The aim was to find the biaxial strain in the (001) plane at which the mean nearest-neighbour distance of AlCl3 (C2/m) came to 2.308 Å, within 0.001 Å. The runs used PET-MAD-S 1.6+D3(BJ) in UPET. Only a fixed set of settings was available for the simulations: -2.25, -1.5, -0.75 and 0 %.

The search began at -1.5 %, which gave 2.314 Å.

The value so far was too high. Since stretching a crystal usually moves its atoms apart, the next run used -2.25 %, which gave 2.308 Å. This result fell within the tolerance, so no further runs were needed. In all, the search took two runs.